# Screening crystals of space group P3m1 for a required volume per atom

Among 12 crystals of space group P3m1, we want the one whose volume per atom lies within 0.600 Å³ of 21.201 Å³. We calculate the volume per atom for one candidate at a time with PET-MAD-S 1.6+D3(BJ), using UPET.

The mean atomic mass is already known for every candidate and is listed below.

```
candidate,mean atomic mass (u)
Ga5InAsP5,57.77
ScAlN2,24.99
AlBP2,24.93
Li3LaCS,33.97
Mg2Cd4TeS5,65.51
HfPI,112.12
ZnHgAsI,116.95
Cd2SeS,83.96
AsTeI,109.81
HfSiC2,57.65
BaAlGeH,59.49
GaInS2,62.17
```

For crystals of space group P3m1, previous results indicate that the volume per atom mostly rises with the mean atomic mass: a higher mean atomic mass tends to mean a larger volume per atom. The choice of candidate follows this trend.

Run 1: AlBP2, giving 15.704 Å³.

The result falls short, so we pick Ga5InAsP5, with a higher mean atomic mass of 57.77 u. Its result is 21.219 Å³.

That result is within the tolerance, so this crystal is the one sought.